Question: which biaxial strain in the (001) plane brings the strain normal to the plane of SnSeS (Cm) to 1.415 %, within 0.100 %? We use PBE+D3(BJ) calculations in VASP to find out. Only the settings -2, -1, +1 and +2 % can be used for the runs.

At −1 %, the first run gives 0.694 %. So far the result is too low. We use a known fact here: a crystal that is stretched in a plane usually gets thinner across it. This points to −2 %, which gives 1.352 %. The result is within the tolerance. The search is done.